Searching crystals of two elements for a wanted maximum zone-centre phonon frequency without LO shift

The target was a maximum zone-centre phonon frequency without LO shift of 482.52 cm⁻¹, within 10.00 cm⁻¹. The candidates were 10 crystals of two elements. I calculated one at a time, with PBEsol in the unnamed plane-wave code.

The table lists the mean nearest-neighbour distance of every candidate. These values come from earlier calculations.

```
candidate     structure  mean nearest-neighbour distance (Å)
RuMo2            I4/mmm                               2.6548
Ta8Co            I4/mmm                               2.7564
NiC6             P6/mmm                               1.5480
VTe2          CdI2 type                               2.6653
Zr3O2              R-3c                               2.2388
CaSi               Cmcm                               2.7394
AgRu3            I4/mmm                               2.6701
Mg2Sn      antifluorite                               2.9212
ZnCd          CsCl type                               2.8538
TaS           NiAs type                               2.4958
```

I chose by mean nearest-neighbour distance. In earlier results for crystals of two elements, crystals with a larger mean nearest-neighbour distance mostly have a lower maximum zone-centre phonon frequency without LO shift. The first run was for ZnCd. It gave a maximum zone-centre phonon frequency without LO shift of 121.57 cm⁻¹. Too low. Next was TaS, with a smaller mean nearest-neighbour distance of 2.4958 Å. The result was 394.94 cm⁻¹. A linear estimate from the last two results points to a mean nearest-neighbour distance near 2.3811 Å. The closest remaining candidate is Zr3O2 (2.2388 Å). The result was 478.46 cm⁻¹. That matches 482.52 cm⁻¹ within the tolerance. This is the one. It took three runs.